## Adjusting pressure to reach a chosen density in ThFe2 (cubic Laves)

For ThFe2 (cubic Laves), the density depends on the pressure. Runs with r2SCAN+rVV10 in the unnamed plane-wave code find the pressure that gives 12.02 g/cm³, within 0.06 g/cm³. Runs are possible only at 0, 3, 6, 9 and 12 GPa.

Start at 6 GPa. The run gives 11.71 g/cm³.

The value is too low. We know that pressure raises the density. So we move to 9 GPa. The result is 11.98 g/cm³.

The result is close enough to the target. No further run is needed.